## A prescribed mean nearest-neighbour distance for TiCu (P4/nmm) and the strain along [100] under uniaxial stress required to reach it

It is asked at which strain along [100] under uniaxial stress the mean nearest-neighbour distance of TiCu (P4/nmm) reaches 2.608 Å, within 0.001 Å. The question is answered by calculations with SevenNet-l3i5 in SevenNet. The settings open to calculation are restricted to -1.6, -0.8, 0, +0.8 and +1.6 %.

The search is begun at 0 %, where 2.604 Å is obtained.

Because the current result is too low and stretching a crystal usually moves its atoms apart, the search proceeds to +1.6 %. The value found there is 2.608 Å.

Since this falls within the tolerance, the search is complete, two runs having been made.